Among crystals of space group P-43m that contain arsenic, a crystal with the wanted maximum zone-centre phonon frequency without LO shift

Which of 11 crystals of space group P-43m that contain arsenic has a maximum zone-centre phonon frequency without LO shift of 221.11 cm⁻¹, within 7.00 cm⁻¹? The maximum zone-centre phonon frequency without LO shift is calculated with PET-OMAD-S in UPET 0.3.1, one candidate at a time. The candidates are listed below together with their known mean atomic masses.

| candidate | mean atomic mass (u) |
|---|---|
| Al4As3P | 45 |
| In4AsP3 | 78 |
| Cu3AsSe4 | 73 |
| Al4SbAs3 | 57 |
| GaAl3As4 | 56 |
| GaIn3As4 | 89 |
| In4SbAs3 | 101 |
| Ga4SbAs3 | 78 |
| Mg3Cu3As4 | 56 |
| AlIn3As4 | 84 |
| Al4Sb3As | 69 |

Since earlier results for crystals of space group P-43m that contain arsenic show that those with a higher mean atomic mass mostly have a lower maximum zone-centre phonon frequency without LO shift, the mean atomic mass of each candidate offered a guide to where its maximum zone-centre phonon frequency without LO shift would lie. GaAl3As4 is calculated first. Its maximum zone-centre phonon frequency without LO shift is 361.81 cm⁻¹. The result lies above the target. The next candidate therefore has a higher mean atomic mass: GaIn3As4, at 89 u, which gives 224.91 cm⁻¹. This is the crystal sought, since its result meets the target of 221.11 cm⁻¹.